Locating a target substitution energy among point defects in crystals that contain aluminium

A substitution energy of 2.0 eV, to within 0.2 eV, is the aim of a search among 10 point defects in crystals that contain aluminium. Candidates are calculated one at a time with PBEsol in the unnamed code. Values of the distance to the site's neighbours, obtained in earlier calculations, are given for each candidate in the following table.

```
candidate	crystal structure	defect	mean distance to neighbours (Å)
Ti2Al2Cu2PtIr	P-4m2	Si-doped, cell of 32 atoms	2.5987
TaNbAl6	Cmmm	Hf-doped, −0.75% biaxial strain in the (010) plane, cell of 32 atoms	2.8238
AlIn4Sb2P3	R3m	Si-doped, cell of 30 atoms	2.4713
TiAl	P4/mmm	Ta-doped, cell of 32 atoms	2.8200
Al2O3	R3m	Pb-doped, cell of 35 atoms	2.2912
Sr2NbAlO6	Fm-3m	Ge-doped, cell of 40 atoms	1.8854
Zr3AlIn2	P4/mmm	Sn-doped, cell of 24 atoms	3.0240
Al2Ni3	P4/mmm	Cu-doped, cell of 40 atoms	2.6083
Al5Mo	P6_322	Sn-doped, cell of 36 atoms	2.8402
NbAlRu2	Heusler	Fe-doped, cell of 32 atoms	2.6166
```

Earlier results for point defects in crystals that contain aluminium show that a larger distance to the site's neighbours mostly goes with a lower substitution energy. This is used to guide the choice.

The first candidate is Hf-doped TaNbAl6, for which a substitution energy of 0.2 eV is obtained.

The result falls short of the target, and a candidate with a smaller distance to the site's neighbours is therefore chosen, namely Si-doped Ti2Al2Cu2PtIr (2.5987 Å). It yields 0.3 eV.

This is too low, so a crystal with a smaller distance to the site's neighbours is taken next: Si-doped AlIn4Sb2P3, with 2.4713 Å. It gives 1.0 eV.

From a linear estimate through the last two results, the target corresponds to a distance to the site's neighbours of about 2.2893 Å. The closest remaining candidate is Pb-doped Al2O3, with 2.2912 Å, which yields 6.4 eV.

The search ends without a match. The distance to the site's neighbours of the wanted crystal is placed between 2.2912 Å and 2.4713 Å by the results so far and by the rule that guided the search. None of the candidates not yet tried lies in that range. Closest was Si-doped AlIn4Sb2P3, at 1.0 eV.